The question is which of 12 films that contain yttrium reaches an ionisation energy of 5.07 eV within 0.10 eV. Each candidate gets its own PBEsol calculation in GPAW 26.7.0. For reference, here is the band gap of every candidate from earlier calculations.

| candidate | crystal structure | film | band gap (eV) |
|---|---|---|---|
| YScInN3(110) | I4mm | 9.3 Å | 0.9 |
| Y3Al3S2O7(11-20) | – | 8 Å, S at the surface | 3.0 |
| YInTeSe(11-20) | R3m | 4.2 Å | 1.7 |
| YSc4N5(100) | C2/m | 9.3 Å | 0.6 |
| KY2AgO4(010) | C2/m | 8.6 Å | 2.5 |
| LaY2ScO6(010) | – | 8 Å, Sc at the surface | 2.9 |
| Y2HfSiO7(010) | Cm | 4.6 Å | 3.3 |
| Y2Ni2BiSb(11-20) | R3m | 4.5 Å | 0.3 |
| Y2SO2(11-20) | P-3m1 | 7.5 Å | 2.6 |
| YOF(0001) | R-3m | 18.8 Å | 4.7 |
| Y2ScAlO6(11-20) | P-6m2 | 3.5 Å | 3.6 |
| Y3ScO6(0001) | – | 10 Å, Sc at the surface | 3.2 |

The choice is guided by earlier results for films that contain yttrium, where a larger band gap has mostly come with a higher ionisation energy.

The first candidate is YOF(0001), and its ionisation energy comes out as 6.44 eV. Too high, so I move to a smaller band gap and pick Y3ScO6(0001) (3.2 eV). The result is 5.01 eV. That matches the target of 5.07 eV, so the search ends here after two runs.